Step by step: reaching a chosen minimum direct gap in Si2GeO6 (C222) by changing the biaxial strain in the (010) plane

Using PBEsol in GPAW, we calculate the minimum direct gap of Si2GeO6 (C222) at several settings of the biaxial strain in the (010) plane, looking for the one that gives 4.373 eV within 0.010 eV. Runs are available at 0, +1, +2 and +3 % and at no other settings.

The first run, at 0 %, gives 4.462 eV. The value from the first run, made at the end of the range, is too high. The remaining settings all lie on one side, so +1 % comes next. It yields 4.412 eV. A linear estimate from the last two runs points to about +1.8 %. The nearest setting available is +2 %, and there the result is 4.340 eV. The search ends without a match. The settings +1 % and +2 % sit next to each other, and the target of 4.373 eV falls between their results, yet both miss the tolerance. Of the two, +2 % comes closest with 4.340 eV. If we draw a straight line between the two results, it meets the target at roughly +1.5 %.